## How we set the uniaxial stress of CoNiSi4 (I4_1/amd) by changing the strain along [110] under uniaxial stress

The question was at which strain along [110] under uniaxial stress the uniaxial stress of CoNiSi4 (I4_1/amd) would reach 1.7 GPa, within 0.3 GPa, and we answered it with PBE calculations in VASP 6.6.1. Only the settings -1.6, -0.8, +0.8 and +1.6 % are admissible for the calculations.

Our first try was at -0.8 %, which came out at -1.7 GPa.

At this point the value was too low. We knew that more stretching needs more tensile stress, so we moved to +0.8 %, which gave 1.7 GPa. So we had hit the target within the tolerance and stopped.